### Matching a target formation energy within a set of crystals that contain molybdenum

Sought: which of 10 crystals that contain molybdenum has a formation energy of -1.056 eV/atom, within 0.040 eV/atom. The formation energy is calculated with r2SCAN in GPAW, one candidate at a time.

Values of mean nearest-neighbour distance from earlier calculations are given for each candidate in the table below.

```
candidate          mean nearest-neighbour distance (Å)
ReMo3 (P4/mmm)                                   2.717
MgAlMo4 (C2/m)                                   2.677
TaMo3C4 (Pm-3m)                                  2.194
Ti3MoSi4 (Pm)                                    2.464
TiVMoSi6 (P2)                                    2.504
TiNb2Mo3N6 (P3m1)                                2.172
MgMoN2 (P6_3/mmc)                                2.125
TiAlMoC (P-3m1)                                  2.273
W2MoSi4Ge2 (C2/m)                                2.598
WMoO6 (P4/mmm)                                   1.893
```

The choice was guided by earlier results for crystals that contain molybdenum: where the mean nearest-neighbour distance is larger, the formation energy is mostly higher as well.

The first candidate is ReMo3, with a formation energy of 0.024 eV/atom.

Above target, so the next candidate has a smaller mean nearest-neighbour distance: TiAlMoC at 2.273 Å, giving -0.540 eV/atom.

Since the last value exceeds the target, a candidate with a smaller mean nearest-neighbour distance is chosen. MgMoN2 (2.125 Å) gives -1.059 eV/atom.

This crystal meets the target. The search was completed in three runs.